# Which biaxial strain in the (0001) plane gives WMoS4 (P-6m2) the density we want?

The task is to find the biaxial strain in the (0001) plane at which WMoS4 (P-6m2) has a density of 6.147 g/cm³, within 0.010 g/cm³. I use rev-vdW-DF2 in VASP for the calculations. You can choose among -0.8, 0, +0.8 and +1.6 %, since these are the settings at which runs can be done.

My first run, at 0 %, gives 6.304 g/cm³.

The value so far is too high. Since stretching a crystal usually lowers its density, I know which side to search on, and I try +0.8 % next. It gives 6.225 g/cm³.

By a straight line through the two most recent points, the target lies at about +1.59 %. At +1.6 %, the closest setting I can use, I get 6.147 g/cm³.

This is within the tolerance of the target, so I stop here after three runs.